The target is a basal-plane Drude plasma energy of 6.27 eV for La (fcc), with an accepted deviation of 0.02 eV. The required biaxial strain in the (001) plane is found from a series of PBEsol calculations in VASP 6.6.1. Calculations can be performed only at -2, -1, +1 and +2 %.

The first run is made at +2 % and gives 5.83 eV. The first run was made at the extreme setting of the range, and the value obtained there was too low. Only settings on one side remain, so -1 % is run next. It gives 6.16 eV. The last two runs are joined by a straight line, which meets the target at roughly -2.0 %. A run at -2 %, the nearest available setting, yields 6.28 eV. This is within the tolerance around the target of 6.27 eV, and the search is ended after three runs.

All runs described above are listed in the table below in the order in which they were carried out.

```
strain (%)	basal-plane Drude plasma energy (eV)
2	5.83
-1	6.16
-2	6.28
```